At what strain along [1-100] under uniaxial stress does Ti2WMoTe8 (P-6m2) reach a volume per atom of 26.447 Å³, to within 0.010 Å³? To find out, we run rev-vdW-DF2 calculations in Quantum ESPRESSO 7.5 at several settings. Calculations are possible at -0.8, 0, +0.8 and +1.6 %, and at no other settings.

Running at 0 % first, we obtain 26.335 Å³. We know that stretching a crystal usually gives it more volume. With the current value too low, the workflow steps to +1.6 % and obtains 26.531 Å³. A linear estimate from the last two runs suggests +0.91 %. The nearest setting on offer is +0.8 %, and it gives 26.448 Å³. The run at +0.8 % gives 26.448 Å³, which is close enough to 26.447 Å³. That completes the search in three runs.